## The electron affinity of BeO (wurtzite) as a function of thickness of a film with (11-20) faces

Target: an electron affinity of 1.383 eV for BeO (wurtzite), within 0.020 eV. Setting: thickness of a film with (11-20) faces. Method: PBEsol in VASP. Calculations are available only at 4, 5.4, 6.7 and 8.1 Å.

The first run, at 4 Å, gives 1.671 eV. The search began at an end of the available settings. That result exceeds the target. The next candidate is 6.7 Å, on the only side left. It yields 1.374 eV. The tolerance is met, and the search ends here.